The question was at which pressure the volume per atom of GeSn (zinc blende) would be 28.10 Å³, with a tolerance of 0.08 Å³. It was answered by runs with GFN1-xTB in tblite 0.8.0. Only the settings 0, 1, 2 and 4 GPa were open to calculation.

The first run, at 0 GPa, gave 28.28 Å³.

It was known that pressure lowers the volume per atom. As the value was too high, 2 GPa was chosen next, and it gave 27.47 Å³.

The target lay between the results at 0 GPa and 2 GPa, so 1 GPa, between the two, was tried next. It gave 27.86 Å³.

No setting met the tolerance. The target of 28.10 Å³ fell between the results for the neighbouring settings 0 GPa and 1 GPa, yet both missed it. 0 GPa came closest, at 28.28 Å³. Linear interpolation between the two placed the target at about 0.4 GPa.